We want to find the pressure at which the density of Mg2Sn (antifluorite) reaches 3.76 g/cm³, within 0.01 g/cm³. To answer this, we run PET-OMAD-S calculations in UPET. We are restricted here to a fixed set of settings, namely 0, 0.5, 1 and 1.5 GPa.

We begin at 0 GPa, which gives 3.63 g/cm³. The result is too low. Physics helps with the next choice here: pressure raises the density. Following this, we move to 1 GPa, which gives 3.71 g/cm³. A linear estimate from the last two runs points to about 1.62 GPa. The nearest setting we can use is 1.5 GPa, and it gives 3.75 g/cm³. With this, the target of 3.76 g/cm³ is met within the tolerance, and we stop.